**Screening crystals that contain aluminium by mean nearest-neighbour distance**

Which of 12 crystals that contain aluminium has a mean nearest-neighbour distance of 2.5125 Å, within 0.0100 Å? We calculated the mean nearest-neighbour distance for one candidate at a time with PET-MAD-S 1.6 in UPET 0.3.1. Each candidate's mean atomic mass, already known, is given below.

| candidate | structure | mean atomic mass (u) |
|---|---|---|
| ScAl2GaO6 | P-3m1 | 26.5 |
| Al10Sb5As4P | P1 | 60.5 |
| Y3AlN4 | I4/mmm | 43.7 |
| Hf2Ti2AlN3 | P6_3/mmc | 65.2 |
| Al4NiPt3 | R3 | 94.0 |
| Al3In2Sb4N | R3m | 81.2 |
| AlGaAsP | Pmm2 | 50.7 |
| AlGa2InP4 | P-42m | 50.6 |
| Al3GaSb2As2 | Cmm2 | 68.0 |
| Al2GaAs2P | P1 | 50.8 |
| Al2CuAu | P2_1/m | 78.6 |
| AlIn5P2N4 | Cm | 59.9 |

Going by earlier results for crystals that contain aluminium, candidates with a higher mean atomic mass should mostly have a larger mean nearest-neighbour distance, so the choice is made on that basis. The first candidate is AlGaAsP, with a mean nearest-neighbour distance of 2.3983 Å. The value is too low, so the next candidate, Al10Sb5As4P, has a higher mean atomic mass (60.5 u). It yields 2.5049 Å. This meets the target of 2.5125 Å, so it is the crystal in question.